We want to find the share of S replaced by Te that brings the transverse speed of sound of ZrSO (P2_13) to 2.7 km/s, give or take 0.1 km/s, using PBE in the unnamed plane-wave code. Runs can be done at 0, 25, 50, 75 and 100 %, but not at any setting in between or beyond.

A first calculation at 0 % yields 3.3 km/s.

Starting at one end of the range gave a value above what we want. From here the search can only go one way, so we try 50 %. The result is 2.6 km/s.

That is close enough to the target of 2.7 km/s, so the search ends after two runs.

For exactly 2.7 km/s, interpolation between the runs gives a setting of about 42.9 %.